## Finding the strain along [11-20] under uniaxial stress that gives ScTe (P6_3/mmc) the wanted density

We look for the strain along [11-20] under uniaxial stress that gives ScTe (P6_3/mmc) a density of 5.92 g/cm³, within 0.01 g/cm³. Each run is a PET-OMAD-S calculation in UPET 0.3.1. The available settings are -1.5, 0, +1.5 and +3 %. No other values can be used.

At 0 %, the first run gives 5.89 g/cm³.

The current value is too low. Because stretching a crystal usually lowers its density, the next setting is −1.5 %. This run gives 5.91 g/cm³. This is close enough to 5.92 g/cm³. We stop after two runs.